**A search among point defects in crystals that contain mercury for a wanted change in volume per atom**

There are 9 point defects in crystals that contain mercury to choose from. The aim is a change in volume per atom of -1.613 %, within 0.200 %. Candidates are calculated one after the other with LDA in CP2K. We begin with known results. Earlier calculations provide the distance to the site's neighbours of each candidate, as listed below.

| candidate | crystal structure | defect | mean distance to neighbours (Å) |
|---|---|---|---|
| CdHg2Te3 | Imm2 | Zn-doped, cell of 30 atoms | 2.63 |
| HgS | zinc blende | As-doped, cell of 54 atoms | 2.48 |
| Zn3HgTe4 | Amm2 | 12.5% Sb | 2.61 |
| Zn3Hg3Te5S | P3m1 | 11.1% Cu | 2.55 |
| ZnHgS2 | Cm | Br-doped, cell of 36 atoms | 2.79 |
| Cd3Hg3Se4S2 | P3m1 | 8.33% Sb | 2.70 |
| Hg4Te3S | I-42m | I-doped, cell of 32 atoms | 3.06 |
| Cd3HgTe3S | P3m1 | 16.7% P | 2.55 |
| HgCN2 | P2_1/c | Zn-doped, cell of 32 atoms | 1.96 |

Earlier results for point defects in crystals that contain mercury show a pattern. Those with a larger distance to the site's neighbours mostly have a larger change in volume per atom. This guides the choice of candidates.

A first calculation, for Cd3Hg3Se4S2 with 8.33% Sb, gives a change in volume per atom of 0.882 %. Too high. We move to a smaller distance to the site's neighbours and select As-doped HgS, with 2.48 Å. There the value is 0.459 %. The result lies above the target. We therefore turn to a crystal with a smaller distance to the site's neighbours: Zn-doped HgCN2, at 1.96 Å. Its value is -1.880 %. This search closes without a result after three runs. Its guiding rule and the values found so far point to a distance to the site's neighbours above 1.96 Å and below 2.48 Å. No candidate left untried lies in that window. The best approach was -1.880 %, for Zn-doped HgCN2.